### Finding the strain along [0001] under uniaxial stress that gives VO (R-3m) a chosen band gap

Using PBEsol+U in FLEUR MaX-R8.1, I searched for the strain along [0001] under uniaxial stress at which VO (R-3m) has a band gap of 2.38 eV, with a tolerance of 0.01 eV. Prior to the calculations reported here, each structure was relaxed with PBE. It should be said that runs could only be carried out at -1, -0.5, 0, +0.5 and +1 %, and no intermediate settings were considered.

Starting at +1 % gives a value of 2.29 eV. The first run used the setting at one end of the available range, and the value it gave was too low. This meant that only the settings on one side of it were left to try, so the next run used +0.5 %, which gave 2.32 eV.

A linear estimate based on the last two runs gives about -0.50 %. The nearest available setting is -0.5 %, and there the result is 2.38 eV. This is close enough to 2.38 eV to meet the tolerance, and so the search ended.